Matching a chosen maximum zone-centre phonon frequency without LO shift within a set of crystals that contain molybdenum

We want to find, among 14 crystals that contain molybdenum, one with a maximum zone-centre phonon frequency without LO shift of 427.9 cm⁻¹ give or take 5.0 cm⁻¹. Each candidate is calculated in turn using UPET 0.3.1 with PET-MAD-S 1.6+D3(BJ). From earlier calculations, the bulk modulus of every candidate is already known:

| candidate | bulk modulus (GPa) |
|---|---|
| Mo2TeSe3 (Imm2) | 41 |
| NbReMo2S8 (Imm2) | 58 |
| MoTeSe (P-6m2) | 38 |
| WMo3Se2S6 (Pmm2) | 55 |
| WMoO4 (Cm) | 112 |
| NbReMoS6 (Cm) | 52 |
| WMoTeS3 (Cm) | 53 |
| MoTeSe (Pmn2_1) | 34 |
| W3MoTe4Se4 (Pmm2) | 36 |
| WMoSe2S2 (P-6m2) | 60 |
| TaReMo2S8 (Pmm2) | 58 |
| WMoTe4 (P-6m2) | 35 |
| MoAsBr (R3m) | 58 |
| Mo4Te2Se3S3 (Pm) | 45 |

In earlier results for crystals that contain molybdenum, the maximum zone-centre phonon frequency without LO shift was mostly higher where the bulk modulus was higher. We use that to pick the next candidate.

We start with W3MoTe4Se4, which gives 315.0 cm⁻¹.

The result is below the target. Next is WMo3Se2S6, whose bulk modulus is higher at 55 GPa, and it comes out at 430.5 cm⁻¹.

This is the crystal we were looking for, and the search ends here.